### Search among crystals that contain zinc for a given formation energy

Calculations with rVV10 in VASP 6.6.1 were made for one candidate after another, to find among 13 crystals that contain zinc one with a formation energy of -1.890 eV/atom within 0.030 eV/atom.

The following table gives the volume per atom of the candidates, as found in earlier calculations.

| candidate | structure | volume per atom (Å³) |
|---|---|---|
| ZnS | zinc blende | 20.33 |
| ZnSnTeSe | R3m | 29.77 |
| ZnGeSe3 | R-3 | 23.82 |
| ZnS | wurtzite | 20.36 |
| ZnS | P3m1 | 20.34 |
| ZnCoS2 | P-4m2 | 19.10 |
| CdZnS2 | P-6m2 | 25.48 |
| ZnS | R3m | 20.34 |
| ZnPbSe2 | P3m1 | 30.84 |
| ZnPbS2 | P3m1 | 26.81 |
| HfZnGe2O5 | P3m1 | 15.13 |
| ZnAl2P2I2 | R3m | 27.59 |
| ZnPbTe2 | P3m1 | 37.65 |

Among crystals that contain zinc, a larger volume per atom had mostly gone with a higher formation energy in earlier results, and the candidates were chosen accordingly. Calculation began with ZnPbSe2, whose formation energy came out at -0.457 eV/atom. This was too high, so a crystal with a smaller volume per atom came next: HfZnGe2O5, with 15.13 Å³. It gave -1.904 eV/atom. The result matched the target of -1.890 eV/atom within the tolerance, so this crystal was the one sought.